The task is to find the biaxial strain in the (0001) plane at which SiGe2Sn (P3m1) has an in-plane stress of 2.324 GPa, to within 0.200 GPa. I use PBEsol in VASP for the runs. In this workflow I am limited to the settings -1.5, -0.75, +0.75 and +1.5 %.

At −1.5 %, the first calculation yields −2.006 GPa. So far the result has been too low. More stretching needs more tensile stress, which is why I chose +0.75 % for the next run. The result was 1.131 GPa. A straight line through the last two runs reaches the target at about +1.61 %. The nearest available setting is +1.5 %, which gives 2.193 GPa. The value is within the tolerance, which completes the search in three runs.

All runs described so far are summarized below, listed in the order they were made.

```
strain (%),in-plane stress (GPa)
-1.5,-2.006
0.75,1.131
1.5,2.193
```